Which of 11 crystals that contain boron has a Debye temperature of 814.6 K, within 30.0 K? The Debye temperature is calculated with PET-OMAD-S in UPET, one candidate at a time.

From earlier calculations, the volume per atom is known for each candidate. The values are:

| candidate | volume per atom (Å³) |
|---|---|
| B4AsPN2 (P-42m) | 9.061 |
| B2SbP (P-4m2) | 14.372 |
| B4PN3 (P-43m) | 7.313 |
| Ga5BP2N4 (P3m1) | 12.701 |
| ZnB12C2 (R-3m) | 7.706 |
| Ta4BC (P4/nbm) | 13.011 |
| RuB2 (Fddd) | 8.753 |
| SrScB4C4 (P4/m) | 10.109 |
| ScB2 (P6/mmm) | 9.828 |
| InB3P4 (P-43m) | 14.616 |
| HfV2B6 (R-3m) | 8.423 |

The search is guided by earlier results for crystals that contain boron, in which a larger volume per atom mostly came with a lower Debye temperature.

The search starts with B4AsPN2, which gives 993.3 K.

The value is too high. The candidate ScB2 has a larger volume per atom, 9.828 Å³, and its result is 1058.0 K.

ScB2 moved the value away from the target. The volume per atom is therefore not the only factor, and the search continues. Since the value is above the target, the search moves to a larger volume per atom. Ga5BP2N4, at 12.701 Å³, yields 554.4 K.

The result falls short of the target. Next comes SrScB4C4, whose volume per atom is smaller at 10.109 Å³. Result: 805.4 K.

The search ends with this crystal.